We sought, among 11 crystals that contain zirconium, a crystal with an elastic constant C11 of 283 GPa, within 8 GPa. The elastic constant C11 was calculated for one candidate at a time with PET-OMat-S in UPET 0.3.1. The following table lists, for each candidate, the formation energy established in earlier calculations.

```
candidate,structure,formation energy (eV/atom)
ZrNb4AlN6,P3m1,-1.09
Zr2HfTaNb2N6,P3m1,-1.38
Zr2CrB2,P4/mbm,-0.50
ZrMoCN,P3m1,-0.75
ZrHf2CN2,I4mm,-1.58
Zr2Fe4SnC,P4/mmm,0.39
Zr2Co2SbP,R3m,-0.84
ZrNb2CN2,P3m1,-1.03
Zr2Si3GeN8,R-3m,-0.79
Zr6GaSn,P-6m2,-0.32
ZrWN,P3m1,-0.67
```

Previous results for crystals that contain zirconium show a general tendency for the elastic constant C11 to be lower when the formation energy is higher, and candidates were chosen with this in mind. For ZrNb2CN2, taken first, the result is 434 GPa. As the result exceeds the target, we turned to Zr6GaSn, whose formation energy is higher (−0.32 eV/atom). The calculated value is 145 GPa. Joining the last two points by a straight line suggests a formation energy of roughly −0.66 eV/atom. We therefore calculated ZrWN (−0.67 eV/atom), the closest of those left, obtaining 366 GPa. A linear estimate from the two most recent results places the target near a formation energy of −0.54 eV/atom. The nearest remaining candidate is Zr2CrB2, with −0.50 eV/atom, which yields 278 GPa. This crystal meets the requirement, and no further candidates were examined.